The density of Al2Ni (CdI2 type) should come to 4.633 g/cm³ (tolerance 0.008 g/cm³). The biaxial strain in the (0001) plane is varied, and each setting is calculated with r2SCAN in VASP. Calculations are limited to 0, +0.5, +1 and +1.5 %.

The first setting tried is 0 %, which gives 4.650 g/cm³.

So far the value is too high. Known from physics: stretching a crystal usually lowers its density. Next run uses +0.5 % and gives 4.611 g/cm³.

No setting meets the tolerance. The target of 4.633 g/cm³ lies between the results of 0 % and +0.5 %, which are neighbours, but neither is close enough. Closest is 0 %, at 4.650 g/cm³. A straight line between the two results reaches the target at about +0.22 %.